# Searching crystals of space group P-3m1 for a chosen minimum direct gap

The task is to find a crystal with a minimum direct gap of 2.187 eV, within 0.090 eV. There are 11 crystals of space group P-3m1 to choose from. We calculate them one by one with TPSS in VASP 6.6.1.

We already have the volume per atom for all candidates from earlier calculations. They are listed below.

| candidate | volume per atom (Å³) |
|---|---|
| Li6Br3N | 16.40 |
| MgBe2N2 | 7.72 |
| Hf2N2O | 11.83 |
| Hf2SN2 | 14.26 |
| Li2SnN2 | 10.19 |
| CaMg2Bi2 | 30.40 |
| SrCd2As2 | 26.16 |
| BaMg2Bi2 | 34.42 |
| Li6NCl3 | 14.31 |
| Hf2CN4 | 12.35 |
| Na2PtC2 | 18.63 |

The volume per atom helps us here. In earlier results for crystals of space group P-3m1, crystals with a larger volume per atom mostly had a smaller minimum direct gap.

1. We start with MgBe2N2. The result is 4.958 eV.
2. Too high. We need a larger volume per atom, so we take SrCd2As2 (26.16 Å³). It gives 0.226 eV.
3. A linear estimate through the two most recent results gives a volume per atom of about 18.52 Å³. Of the candidates still available, Na2PtC2 lies nearest at 18.63 Å³, and its result is 0.393 eV.
4. The value is below the target. Next comes Li2SnN2, whose volume per atom is smaller at 10.19 Å³. The result is 2.159 eV.

This is the crystal we want. It took four runs to find it.